**A target effective electron mass sought across crystals of three elements**

Calculations with revPBE in GPAW 26.7.0 are used to find, among 13 crystals of three elements, one whose effective electron mass equals 0.84 mₑ within 0.04 mₑ. One candidate is calculated at a time. The geometries used here were obtained from an earlier relaxation with PBE. Earlier calculations give the following values of minimum direct gap for the candidates.

| candidate | structure | minimum direct gap (eV) |
|---|---|---|
| SiGeS4 | P2_1 | 1.912 |
| Be3HgO4 | I-42m | 1.795 |
| HfGeO4 | P2_1/c | 2.447 |
| HfTiO4 | Pc | 2.946 |
| CaSnF6 | R-3 | 5.557 |
| K2SnI6 | P4/mnc | 0.730 |
| CaY2Se4 | spinel | 2.245 |
| Pb6TeSe5 | P3m1 | 0.930 |
| HfTiS4 | P-4m2 | 0.396 |
| MgHfO3 | C2/m | 4.072 |
| TlClO4 | F-43m | 4.714 |
| ScIn3O6 | R3 | 2.187 |
| Si3GeC4 | P3m1 | 2.676 |

The choice of candidate is guided by earlier results for crystals of three elements: where the minimum direct gap is larger, the effective electron mass is mostly larger as well.

The search starts with Si3GeC4, which gives 0.49 mₑ.

This result is too low. A crystal with a larger minimum direct gap is therefore next. This is MgHfO3, with a minimum direct gap of 4.072 eV. It gives 0.43 mₑ.

MgHfO3 moved the result away from the target, showing that the minimum direct gap is not all that matters. Since the result is below target, CaSnF6 is chosen for its larger minimum direct gap of 5.557 eV. It gives 0.82 mₑ.

The search therefore ends with this crystal, having required three runs in total.